Locating a target value of formation energy among crystals of space group I-4m2

We sought, among 9 crystals of space group I-4m2, a crystal with a formation energy of -0.5921 eV/atom, within 0.0200 eV/atom. The formation energy was calculated for one candidate at a time with AM05 in VASP 6.6.1.

Earlier calculations provide the mean nearest-neighbour distance for every candidate. These values are collected in the following table.

```
candidate,mean nearest-neighbour distance (Å)
TaWMo2Si8,2.6124
TiWMo2Si8,2.5982
PbBi2Te4,3.1065
SnBi2Te4,3.1067
GeSb2Te4,2.9773
Al3SbAs2,2.5122
GeBi2Te4,3.0127
GeSb2Te2Se2,2.8814
Ga3SbAs2,2.5028
```

Among crystals of space group I-4m2, a larger mean nearest-neighbour distance has in earlier results mostly gone with a higher formation energy. The selection of candidates was guided accordingly. The first calculation, for PbBi2Te4, yields a formation energy of -0.1511 eV/atom. As the result exceeds the target, we turned to TiWMo2Si8, whose mean nearest-neighbour distance is smaller (2.5982 Å). The calculated value is -0.5984 eV/atom. The search thus ends with this crystal, whose value agrees with the target of -0.5921 eV/atom within the tolerance.